### On the strain along [100] under uniaxial stress at which Cu2SiS3 (Cmc2_1) attains a prescribed band gap

The question is at which strain along [100] under uniaxial stress the band gap of Cu2SiS3 (Cmc2_1) reaches 1.253 eV, to within 0.004 eV. Calculations with VASP at the SG4 level are used to answer it. Calculations are, however, available only at -2, -1, 0, +1 and +2 %, so the answer must be drawn from these settings alone.

Starting at +2 %, one obtains 1.269 eV. At the extreme setting tried first, the value came out too high. This leaves only the settings on one side of it, and of these 0 % is the next to be tried, yielding 1.234 eV. On a linear estimate, the target should be met at approximately +1.1 %. The closest setting on offer is +1 %, and there the result is 1.255 eV. The result lies within the tolerance, so no further runs are needed.